Which of 13 crystals of two elements reaches a maximum zone-centre phonon frequency without LO shift of 236.3 cm⁻¹, within 20.0 cm⁻¹, is settled by calculation. With SevenNet-0+D3(BJ) in SevenNet 0.13.0, the candidates are treated one at a time.

The following table gives, for each candidate, the mean nearest-neighbour distance obtained in earlier calculations.

\begin{tabular}{lrr}
\hline
candidate & structure & mean nearest-neighbour distance (Å) \\
\hline
InS & P-6m2 & 2.531 \\
InTe & P-6m2 & 2.826 \\
InSe & P-6m2 & 2.663 \\
ZrO2 & I4\_1/amd & 2.090 \\
Sn3N4 & I-43d & 2.067 \\
CO2 & Pbcn & 1.175 \\
TiO2 & I4\_1/amd & 1.941 \\
Sb2Se3 & Pnma & 2.713 \\
GaSe & R3m & 2.459 \\
Ge3N4 & I-43d & 1.856 \\
HfO2 & I4\_1/amd & 2.062 \\
Zr3N4 & I-43d & 2.084 \\
Mg3Sb2 & P-3m1 & 2.866 \\
\hline
\end{tabular}

Within crystals of two elements, earlier results show a larger mean nearest-neighbour distance mostly paired with a lower maximum zone-centre phonon frequency without LO shift, and this is what guides the choice here.

1. Starting with Sb2Se3, we find a maximum zone-centre phonon frequency without LO shift of 192.9 cm⁻¹.
2. To bring the value up, we move to a smaller mean nearest-neighbour distance and take InSe, at 2.663 Å. The calculation gives 235.2 cm⁻¹.

The result meets the target of 236.3 cm⁻¹ within the tolerance, and this crystal is the one sought.